Locating a target elastic constant C11 among crystals of two elements

The aim was to find which of 9 crystals of two elements has an elastic constant C11 of 313 GPa to within 20 GPa. Candidates were calculated one after another with VASP at the rVV10 level.

Below, the volume per atom known from earlier calculations is tabulated for each of the candidates.

| candidate | structure | volume per atom (Å³) |
|---|---|---|
| ThN | rock salt | 17.828 |
| CoCl2 | R-3m | 20.685 |
| ZrC | rock salt | 13.325 |
| CdCl2 | R-3m | 25.303 |
| HfC | rock salt | 12.801 |
| GeTe | R3m | 29.432 |
| LaN | rock salt | 19.061 |
| PtSe2 | CdI2 type | 21.918 |
| TiC | rock salt | 10.350 |

Earlier results for crystals of two elements show that those with a larger volume per atom mostly have a lower elastic constant C11. This trend was used to guide the choice of candidates. Initially, GeTe was calculated, and its elastic constant C11 was found to be 82 GPa. As the value was too low, PtSe2 was taken next because of its smaller volume per atom of 21.918 Å³. A value of 158 GPa was obtained. A crystal with a smaller volume per atom was required, since the result was too low. For ThN, with 17.828 Å³, the calculation yielded 317 GPa. With this value, the crystal sought was found, and no further candidates were examined.